A search by ionisation energy among films with (010) faces

Question: which of 14 films with (010) faces has an ionisation energy of 6.9 eV, within 0.1 eV? The ionisation energy is calculated with PBEsol in the unnamed plane-wave code, one candidate at a time. Each candidate has a known band gap from earlier work. The values are these:

```
candidate	crystal structure	film	band gap (eV)
SnPb4Se5(010)	R-3m	4.3 Å	1.34
AlGaIn2As4(010)	Cm	4.2 Å	1.58
ScGe2SbTe5(010)	Cm	5.9 Å	0.98
Pb7Se2S5(010)	C2/m	8.5 Å	0.51
InTlI2(010)	–	12 Å, Tl at the surface	1.28
LaTaO4(010)	C2/c	17.1 Å	3.76
YNbO4(010)	C2/c	5.5 Å	4.05
GaInAsP(010)	Cm	8.1 Å	1.09
ScTaO4(010)	P2/c	5.7 Å	4.10
CdPbAsP(010)	Cc	12.9 Å	0.23
K4HfCS6(010)	Imm2	11.3 Å	1.73
Ge2SnTe2Se(010)	Cm	8.3 Å	0.60
Sc2TeS2(010)	Immm	7.6 Å	1.04
Hg3SeS2(010)	Cm	12.6 Å	0.35
```

In films with (010) faces, the ionisation energy is mostly higher where the band gap is larger. Earlier results show this, and we use it to choose.

First candidate: YNbO4(010), giving 7.1 eV. The result is above the target. So the next pick is LaTaO4(010), with a smaller band gap of 3.76 eV. It gives 6.9 eV. This crystal matches the target 6.9 eV. The search stops after two runs.